# Tuning the minimum direct gap of Ta3VO10 (Pm) by biaxial strain in the (001) plane

The question here is the biaxial strain in the (001) plane at which the minimum direct gap of Ta3VO10 (Pm) comes to 1.74 eV, within 0.01 eV. It is answered by calculations with PBEsol in Quantum ESPRESSO 7.5. Calculations can be done at -3, -1.5, 0, +1.5 and +3 % and at no other setting.

At 0 %, the first run gives 1.59 eV. This is too low, and one run does not show which way to go, so a second run is made at -3 %. It gives 1.74 eV. This is within the tolerance, and the search ends.